At which strain along [0001] under uniaxial stress does the band gap of MgZnO2 (R-3m) come to 2.331 eV, within 0.010 eV? We answer this with calculations using PBE in FLEUR. Calculations were possible only at 0, +1.5, +3 and +4.5 %.

The search begins at +3 %, with a result of 2.236 eV.

The value is below the target. With only one run we cannot tell which direction helps, so we try 0 % as well, which gives 2.424 eV.

Going by a straight line through the last two runs, the target lies at about +1.5 %. So the next run is at +1.5 %, the nearest possible setting, which gives 2.336 eV.

The result is within the tolerance, so the search is complete after three runs in total.